This search determines which of 11 point defects in crystals that contain indium reaches a substitution energy of 2.149 eV within 0.100 eV. The substitution energy is obtained with r2SCAN+rVV10 in the unnamed plane-wave code, for one candidate per run. The candidates and their change in volume per atom, as obtained in earlier calculations:

<table>
<tr><th>candidate</th><th>crystal structure</th><th>defect</th><th>change in volume (%)</th></tr>
<tr><td>YScInN3</td><td>Imm2</td><td>Ti-doped, cell of 54 atoms</td><td>−0.938</td></tr>
<tr><td>InAg3</td><td>Cu3Au type</td><td>Sn-doped, cell of 32 atoms</td><td>0.335</td></tr>
<tr><td>ScAlGaInO6</td><td>R3</td><td>Zr-doped, cell of 40 atoms</td><td>1.061</td></tr>
<tr><td>Sc4InN3</td><td>P6_3/mmc</td><td>Zr-doped, cell of 48 atoms</td><td>0.144</td></tr>
<tr><td>In2Ni3Se2</td><td>R-3m</td><td>Fe-doped, cell of 28 atoms</td><td>1.032</td></tr>
<tr><td>In3AgP2Te2</td><td>P-4m2</td><td>Ge-doped, cell of 32 atoms</td><td>−0.556</td></tr>
<tr><td>InAg6Sn</td><td>Pmm2</td><td>Hg-doped, cell of 32 atoms</td><td>−0.525</td></tr>
<tr><td>In2Si2O7</td><td>C2/m</td><td>Fe-doped, cell of 44 atoms</td><td>1.065</td></tr>
<tr><td>In2SbAs</td><td>P-4m2</td><td>Te-doped, cell of 32 atoms</td><td>2.270</td></tr>
<tr><td>Mg2InAgS4</td><td>I-42m</td><td>Ga-doped, cell of 40 atoms</td><td>0.313</td></tr>
<tr><td>GaInBiAs</td><td>R3m</td><td>Zn-doped, cell of 28 atoms</td><td>−1.929</td></tr>
</table>

For point defects in crystals that contain indium, earlier results indicate that change in volume per atom and substitution energy mostly rise together: a larger change in volume per atom goes with a higher substitution energy. This relation is used to select candidates. Run 1, Sn-doped InAg3: 0.337 eV. Below target. Selecting a larger change in volume per atom: Fe-doped In2Si2O7, change in volume per atom 1.065 %, result 6.308 eV. Since the value exceeds the target, the search moves to a smaller change in volume per atom. Fe-doped In2Ni3Se2, at 1.032 %, gives 0.519 eV. To raise the result, Zr-doped ScAlGaInO6 is chosen, whose change in volume per atom is larger (1.061 %). Its value is 2.120 eV. This crystal is the one sought, and the search ends.